The task is to identify which of 13 crystals that contain tin has an effective hole mass within 0.050 mₑ of 0.947 mₑ, calculating the effective hole mass with rev-vdW-DF2 in VASP 6.6.1 for one candidate at a time. Earlier calculations already provide the band gap for each candidate. These values are:

<table>
<tr><th>candidate</th><th>structure</th><th>band gap (eV)</th></tr>
<tr><td>NbSn2SbO6</td><td>Amm2</td><td>1.223</td></tr>
<tr><td>PtSn2Se2S4</td><td>P-3m1</td><td>0.304</td></tr>
<tr><td>SnPbI6</td><td>R3</td><td>0.550</td></tr>
<tr><td>ZrSn2S6</td><td>P-3m1</td><td>0.904</td></tr>
<tr><td>Sn3Se2S4</td><td>Cm</td><td>0.689</td></tr>
<tr><td>Sn8Te5S3</td><td>Cm</td><td>0.513</td></tr>
<tr><td>GeSnS2</td><td>P1</td><td>0.922</td></tr>
<tr><td>SnPbNF</td><td>Amm2</td><td>0.536</td></tr>
<tr><td>Ba3SnI8</td><td>P3m1</td><td>1.582</td></tr>
<tr><td>ZnSnO2</td><td>Imma</td><td>1.448</td></tr>
<tr><td>CdSnO2</td><td>Cmc2_1</td><td>0.301</td></tr>
<tr><td>SnPbO2</td><td>Pma2</td><td>1.537</td></tr>
<tr><td>ZnGe2SnO4</td><td>Cm</td><td>1.199</td></tr>
</table>

Earlier results show a trend for crystals that contain tin. Those whose band gap is larger mostly have a larger effective hole mass, and this guides the selection. First, ZnGe2SnO4 is calculated. Its effective hole mass is 1.598 mₑ. To bring the value down, SnPbI6 is chosen for its smaller band gap of 0.550 eV. It yields 0.930 mₑ. This value matches the target of 0.947 mₑ within the tolerance, so the search ends with this crystal.